I searched for the biaxial strain in the (001) plane that gives Si2GeO6 (C2) a density of 2.931 g/cm³, accepting a deviation of 0.005 g/cm³. All runs used PET-OMat-S with UPET 0.3.1. Runs are possible at 0, +0.8, +1.6 and +2.4 % and at no other settings.

At 0 %, the calculation gives 3.040 g/cm³.
Because stretching a crystal usually lowers its density, and the current value is too high, the appropriate next step is +0.8 %. The run there gives 3.002 g/cm³.
Linearly, the target would be reached at about +2.29 %. The nearest setting available is +2.4 %, and it yields 2.930 g/cm³.
The search ends here, with 2.930 g/cm³ at +2.4 %, after three runs.